### Finding the biaxial strain in the (001) plane that gives Fe2CoPd (P4/mmm) its target net spin moment per atom

For Fe2CoPd (P4/mmm), we are looking for the biaxial strain in the (001) plane that gives a net spin moment per atom of 1.917 μB within 0.005 μB. Each run is a PBE calculation in the unnamed plane-wave code. The available settings are -4.5, -3, -1.5 and 0 %, and nothing in between can be run.

The first run, at 0 %, gives 1.937 μB. A value that is too high from the very end of the range narrows things down to one side. Our next run therefore used −3 %, and it returned 1.892 μB.

From the last two points, a straight line hits the target at roughly −1.3 %. The closest setting on offer is −1.5 %, with a result of 1.918 μB. This meets the target of 1.917 μB within the tolerance, and the search is finished.